The aim is to find the share of Se replaced by O at which ZnSe (zinc blende) has a volume per atom of 15.42 Å³ within 0.50 Å³, using PET-OMAD-S calculations in UPET. Runs are available only at 0, 25, 50, 75 and 100 %.

The first run, at 75 %, gives 13.94 Å³. The value falls short of the target. With a single point the direction is unknown, so the next run is at 50 %, giving 16.39 Å³. Neither 50 % nor 75 % gives a result within the tolerance, although the target of 15.42 Å³ falls between them. These are neighbouring settings, so no other choice remains. The closest result is 16.39 Å³, for 50 %, and a straight line between the two points reaches the target at about 60 %.